Calculations with HSE06 in VASP were run to find the strain along [1-100] under uniaxial stress that brought the density of Al2O3 (R-3c) to 3.938 g/cm³ within 0.005 g/cm³. The available runs covered -1.5, 0, +1.5 and +3 %, and nothing in between or beyond.

The starting point was 0 %. The result was 3.998 g/cm³. The last result was too high. The next setting, +3 %, was chosen on the side indicated by the fact that stretching a crystal usually lowers its density. It gave 3.936 g/cm³. This was within the tolerance, and the search ended after two runs.